The goal is a formation energy of -0.4555 eV/atom, within 0.0100 eV/atom. The candidates are 11 crystals of space group Pmm2 that contain selenium. We compute them one by one using rVV10 in the unnamed code. Before any run, we have the mean atomic mass of each candidate. It is listed below.

```json
[
  {"candidate": "CdSn5Se6", "mean atomic mass (u)": 98.3},
  {"candidate": "ReMo3Se8", "mean atomic mass (u)": 92.2},
  {"candidate": "HfTi2GeSe8", "mean atomic mass (u)": 81.6},
  {"candidate": "TlSbTeSe", "mean atomic mass (u)": 133.2},
  {"candidate": "NbMo3Se8", "mean atomic mass (u)": 84.4},
  {"candidate": "NbWMo2Se8", "mean atomic mass (u)": 91.7},
  {"candidate": "PtMo3Se8", "mean atomic mass (u)": 92.9},
  {"candidate": "TiTaMo2Se8", "mean atomic mass (u)": 87.7},
  {"candidate": "Cd4Te2SeS", "mean atomic mass (u)": 102.0},
  {"candidate": "NbW2MoSe8", "mean atomic mass (u)": 99.0},
  {"candidate": "NbW3Se8", "mean atomic mass (u)": 106.3}
]
```

Earlier results give us a hint for crystals of space group Pmm2 that contain selenium. Those with a higher mean atomic mass mostly have a higher formation energy as well. We let this guide the choice. The search begins with Cd4Te2SeS. Its formation energy is -0.3704 eV/atom. The result is too high, so the next mean atomic mass should be lower. PtMo3Se8 has 92.9 u. It gives -0.3673 eV/atom. The result for PtMo3Se8 moved away from the target. That goes against the rule of thumb. So the mean atomic mass is not all that matters. To bring the value down, we take TiTaMo2Se8, a crystal with a lower mean atomic mass of 87.7 u. The result is -0.6843 eV/atom. Fit a line through the two latest results. It suggests a mean atomic mass of roughly 91.5 u. Among the rest, NbWMo2Se8 is closest with 91.7 u. That gives -0.6056 eV/atom. Too low. We move to ReMo3Se8, whose mean atomic mass is higher at 92.2 u. That gives -0.4585 eV/atom. That is close enough to the target. This crystal is the one, and it took five runs to find.